It is to be determined at which pressure the density of states near the Fermi level of Hf4Ta3 (Imm2) reaches 1.205 states/eV per atom, within 0.006 states/eV per atom. This is answered by calculations with AM05 in SIESTA 5.4.2. Runs are possible at the following settings only: 0, 3, 6 and 12 GPa.

A first calculation at 0 GPa yields 1.320 states/eV per atom. Because the first run was placed at the end of the available range and its value was too high, the search is restricted to the settings on one side. The next run uses 3 GPa, and 1.287 states/eV per atom is obtained.

A linear estimate places the target at about 10.5 GPa. Since 12 GPa is the nearest setting available, the next run is made there, with a result of 1.205 states/eV per atom. With this result inside the tolerance, the search is complete after three runs.